### Finding the strain along [100] under uniaxial stress that gives Al2CuRu (Cmme) a target density of states near the Fermi level

For Al2CuRu (Cmme), we look for the strain along [100] under uniaxial stress that gives a density of states near the Fermi level of 0.471 states/eV per atom within 0.004 states/eV per atom, using WC calculations in FLEUR. The structures come from a prior relaxation with r2SCAN. The setup permits runs at -2.4, -1.2, 0, +1.2 and +2.4 %. No intermediate or further settings enter the calculation.

At +2.4 %, the first calculation yields 0.519 states/eV per atom.

An extreme setting opens the search, and its result exceeds the target. The remaining candidates therefore all lie on one side. The protocol now runs 0 % and records 0.483 states/eV per atom.

From a linear estimate through the last two points, the target lies at about −0.8 %. At the nearest setting, −1.2 %, we find 0.462 states/eV per atom.

Between the adjacent settings −1.2 % and 0 % the result passes the target of 0.471 states/eV per atom, but neither value is close enough. The best available is −1.2 %, which gives 0.462 states/eV per atom. A linear estimate puts the target at about −0.7 %.